Using rVV10 in VASP, we calculate the mean nearest-neighbour distance of candidates from a set of 10 crystals of space group P-6m2, one at a time, until one lies within 0.03 Å of 2.46 Å.

The following table gives the known mean atomic mass for each candidate.

```
candidate   mean atomic mass (u)
YPbAsI2                      125
NbFeTe2Se2                    94
InBP2                         47
GaBP2                         36
NbVMo2S8                      49
PtMoTe4                      134
PtMoSe4                      101
AlB3N4                        14
GaInSeS                       74
PtMoS4                        70
```

For crystals of space group P-6m2, earlier results suggest that the mean atomic mass and the mean nearest-neighbour distance rise together: a higher mean atomic mass mostly means a larger mean nearest-neighbour distance. The choice of candidate follows this rule.

Our first candidate, PtMoSe4, gives a mean nearest-neighbour distance of 2.60 Å.

To bring the result down, we choose NbFeTe2Se2, whose mean atomic mass of 94 u is lower. Its result is 2.66 Å.

The result for NbFeTe2Se2 breaks the rule of thumb, a reminder that the mean atomic mass is not the only factor. The search continues. Since the result is too high, the next candidate should have a lower mean atomic mass. We take GaInSeS (74 u) and get 2.55 Å.

A straight line through the last two results puts the target at a mean atomic mass of about 58 u. Among the remaining candidates, NbVMo2S8 comes nearest (49 u), and it gives 2.44 Å.

Its value is close enough to 2.46 Å, which makes it the crystal we wanted. The search took four runs.